Finding the right share of Ge replaced by Hf for a chosen mean nearest-neighbour distance in Si3Ge3N8 (Pm)

We set out to find which share of Ge replaced by Hf gives Si3Ge3N8 (Pm) a mean nearest-neighbour distance of 1.7793 Å, within 0.0030 Å, by calculating with PET-OMat-S in UPET 0.3.1. Any answer has to come from a short list, since runs are available at 0, 33.3, 66.7 and 100 % and nowhere in between.

Starting at 100 %, we obtain 1.8288 Å. The search began at an extreme setting, and the result came out too high. That leaves settings on one side only. Trying 66.7 % next gives 1.8046 Å.

On a straight line through the last two points, the target falls at about 32 %. The closest setting we can use is 33.3 %, and it yields 1.7880 Å. The change was in the right direction, though too small. Pushing on to 0 % gives 1.7724 Å. No setting meets the target of 1.7793 Å. It lies between the values for the adjacent settings 0 % and 33.3 %, and both fall outside the tolerance. 0 % comes closest, with 1.7724 Å. A simple linear interpolation puts the crossing point at around 15 %.